# Search over biaxial strain in the (0001) plane for a target volume per atom in ScZnInO4 (R3m)

For ScZnInO4 (R3m), runs with rev-vdW-DF2 in CP2K 2026.2 search for the biaxial strain in the (0001) plane that brings the volume per atom to 13.123 Å³, within 0.010 Å³. Runs are possible only at 0, +0.5, +1 and +1.5 %.

With 0 % as the starting point, the value is 12.970 Å³.

So far the result is too low. Because stretching a crystal usually gives it more volume, the search turns to +0.5 %. The run there gives 13.046 Å³.

Drawing a straight line through the last two points puts the target near +1.01 %, so +1 % comes next and gives 13.121 Å³.

This falls within the tolerance, so the search for 13.123 Å³ ends with three runs.